Using LDA in CP2K 2026.2, we calculate the formation energy of 9 crystals that contain aluminium one by one until we find a value within 0.060 eV/atom of -0.373 eV/atom.

The table below lists the mean nearest-neighbour distance of each candidate, taken from earlier calculations.

| candidate | mean nearest-neighbour distance (Å) |
|---|---|
| ScAlN2 (P3m1) | 1.92 |
| Al2GaSbAs2 (P3m1) | 2.47 |
| Al2In2BiAs3 (Amm2) | 2.54 |
| Ti3AlC2 (P6_3/mmc) | 2.20 |
| Al2Ga4SbAs4P (C2) | 2.43 |
| Al2SnPbO6 (R3) | 1.95 |
| Sc2AlIn2N5 (R3m) | 2.19 |
| Al4AsP3 (Pm-3m) | 2.53 |
| AlCuO2 (P4/mmm) | 1.93 |

Earlier results for crystals that contain aluminium show that those with a larger mean nearest-neighbour distance mostly have a higher formation energy. We use this to guide the choice of the next candidate.

We start with Al2SnPbO6. It gives -2.335 eV/atom.

The result falls short, so we pick Al4AsP3, with a larger mean nearest-neighbour distance of 2.53 Å. Its result is -0.349 eV/atom.

That meets the requirement, and this crystal is the one the search was after. The search took two runs.